**Searching crystals that contain tungsten for a wanted formation energy**

Among 13 crystals that contain tungsten, we want one whose formation energy comes to -0.3448 eV/atom, within 0.0200 eV/atom. The calculations use r2SCAN+rVV10 in VASP, one candidate at a time. Each candidate's mean nearest-neighbour distance is known from earlier calculations, as shown in this table:

| candidate | structure | mean nearest-neighbour distance (Å) |
|---|---|---|
| W2MoTe6 | P3m1 | 2.7257 |
| WMoTe2SeS | P3m1 | 2.5650 |
| PtWS4 | P2/m | 2.4009 |
| WTeS | P6_3mc | 2.5260 |
| TaWTeS3 | P3m1 | 2.4954 |
| W3Te5Se | Cm | 2.6430 |
| W4Te3Se4S | Pm | 2.5486 |
| WMoTe4 | P-6m2 | 2.7224 |
| WMoTe3Se | P3m1 | 2.6647 |
| W3MoTe4Se4 | Pm | 2.6150 |
| WSnS4 | P2/m | 2.4372 |
| WTeSe | P-3m1 | 2.6053 |
| TaW2MoSe8 | Pmm2 | 2.5440 |

For crystals that contain tungsten, a larger mean nearest-neighbour distance mostly goes with a higher formation energy, as earlier results show. That helps us decide which candidate to try. We begin with W3Te5Se, and the result is -0.1541 eV/atom. Since the result is too high, the next candidate should have a smaller mean nearest-neighbour distance. We take W4Te3Se4S (2.5486 Å) and get -0.4374 eV/atom. If we draw a straight line through the last two results, the target falls at a mean nearest-neighbour distance of about 2.5795 Å. The closest remaining candidate is WMoTe2SeS (2.5650 Å), which gives -0.4655 eV/atom. The result for WMoTe2SeS moved away from the target, against the rule of thumb. So the mean nearest-neighbour distance does not decide everything here, and we carry on with the search. To bring the value up, we go to a crystal with a larger mean nearest-neighbour distance: W3MoTe4Se4, at 2.6150 Å. This gives -0.3404 eV/atom. This is the one we were after, with the target of -0.3448 eV/atom met, and the search ends after four runs.